Runs with PET-OMAD-S in UPET are used to find the strain along [0001] under uniaxial stress at which Nb3AlPtMo3 (R3) reaches a density of 10.33 g/cm³. A deviation of up to 0.01 g/cm³ is accepted. The settings available for runs are -2, -1, 0, +1 and +2 %, and no others.

The search begins with a run at 0 %, which gives 10.25 g/cm³.

So far the result is too low. Since stretching a crystal usually lowers its density, the next run uses −2 %. The result is 10.32 g/cm³.

This is close enough to the target of 10.33 g/cm³. The search is complete.